An ionisation energy of 6.28 eV, within 0.20 eV, is sought among 14 films with (100) faces. For this purpose, the candidates are calculated individually with GPAW 26.7.0 at the PBE0@PBE level. The crystal structures were relaxed beforehand with PBEsol.

Values of band gap from earlier calculations are given below for all candidates.

```
candidate,crystal structure,film,band gap (eV)
RbPC2N2(100),–,"9 Å, P at the surface",4.533
GeSnO4(100),P-42_1m,4.6 Å,5.029
KLiZnS2(100),I-4m2,3.9 Å,4.417
Si2Ge3Sn(100),I-4m2,"6.1 Å, H-capped",2.385
MgZn2Te2Se(100),Imm2,6.4 Å,3.250
LiSbBr2F2(100),Pmn2_1,7.8 Å,4.861
BaLiTeF(100),P4/nmm,4.5 Å,3.645
AlNO4(100),P2_1,11.6 Å,4.669
SiGeN2O(100),P2_1,4.8 Å,4.859
ZnGeN2(100),Pna2_1,13.6 Å,3.142
Al2GaP2N(100),Imm2,3.6 Å,2.882
Cs2S3(100),Cmc2_1,7.6 Å,3.561
SnSiO4(100),Pmn2_1,5.9 Å,3.856
ZnCd2S3(100),C2,18.0 Å,3.324
```

Among films with (100) faces, earlier results indicate that the ionisation energy is mostly higher where the band gap is larger. This trend was used in selecting candidates.

A first calculation is performed for Si2Ge3Sn(100) and yields an ionisation energy of 5.17 eV. A crystal with a larger band gap is required because the result lies below the target. Al2GaP2N(100), with a band gap of 2.882 eV, is calculated next and gives 6.31 eV. This is within the tolerance of the target, 6.28 eV, and this crystal is therefore identified as the one sought. The search ended after two runs.